### Tuning AlH3 (R-3c) to a chosen band gap by varying the pressure

Our aim is a band gap of 4.711 eV for AlH3 (R-3c), within 0.001 eV. The setting to vary is the pressure, and each run is a G0W0@PBE calculation in VASP. All calculations start from structures relaxed earlier with PBEsol. Runs can be done at 0, 1.5, 3, 4.5 and 6 GPa, but not at any setting in between or beyond.

Our starting point is 1.5 GPa, which gives 4.638 eV.

Since the result is too low and the direction is not yet known, we make a second run at 0 GPa. The result is 4.499 eV.

The step made things worse, so the next run is at 3 GPa, in the opposite direction, and gives 4.695 eV.

The last step went the right way but not far enough, so the next run is at 4.5 GPa, further on. It gives 4.708 eV.

The direction was right, but the step fell short. Continuing to 6 GPa gives 4.711 eV.

That falls close enough to 4.711 eV, and the search is done.